Suppose we need a crystal with a minimum direct gap of 2.209 eV, within 0.100 eV, from a set of 15 crystals that contain magnesium. Calculations with SCAN in VASP are done for one candidate after another. All structures were first relaxed with r2SCAN and then used as they were.

Below we list the mean atomic mass of all candidates, which is already known.

```
candidate    structure  mean atomic mass (u)
MgCdPb2P4          I-4                    84
MgTiO3             R3c                    24
Mg5HgTe6            Cm                    91
MgZn2CdO4          R3m                    41
MgGeP2           P-4m2                    40
MgCdGe2O4         P4mm                    43
MgZn4O5          I-4m2                    37
LaMgAlO4          Aem2                    36
MgSe         rock salt                    52
MgZnO2            P3m1                    30
Mg3Zn3Se2S4       P3m1                    46
MgSO4             Cmcm                    20
MgTi2O5           Cmcm                    25
MgGeO2            Pnma                    32
LaMgScO4          Aem2                    39
```

For crystals that contain magnesium, a higher mean atomic mass mostly goes with a smaller minimum direct gap, as earlier results show. We use this to choose among the candidates. The search opens with LaMgScO4, whose minimum direct gap is 4.045 eV. Since the result is too high, we move to Mg3Zn3Se2S4, whose mean atomic mass of 46 u is higher. Its result is 2.269 eV. This is the crystal we wanted, and the search ended after two runs.